# Biaxial strain in the (0001) plane as a control on the band gap of Zn2CdHgS4 (P3m1)

This section traces a search for the biaxial strain in the (0001) plane at which the band gap of Zn2CdHgS4 (P3m1) equals 0.65 eV, within 0.01 eV, based on PBE calculations performed in VASP 6.6.1. It should be kept in mind that the calculations were restricted to -3, -2, -1 and 0 %.

The first run, at 0 %, gives 0.67 eV.

Starting from an end setting, the search obtained a value above the target, so only settings on the opposite side remain under consideration. Of these, -1 % is taken next and gives 0.65 eV.

The value falls within the tolerance, and the search stops here, having used two runs.